To find the biaxial strain in the (100) plane that gives TiSi2GeO8 (Immm) a density of 4.521 g/cm³ within 0.010 g/cm³, I ran MACE-MPA-0 calculations in MACE 0.3.16. Settings other than -2, -1, 0, +1 and +2 % cannot be run.

Run one, at 0 %: 4.652 g/cm³. The value so far is too high. Since stretching a crystal usually lowers its density, the next run was +1 %, which gave 4.586 g/cm³.

From a straight line through the last two points, the target falls at about +2.0 %. At +2 %, the nearest setting, the result is 4.521 g/cm³. This meets the target of 4.521 g/cm³ within the tolerance, and the search stops after three runs.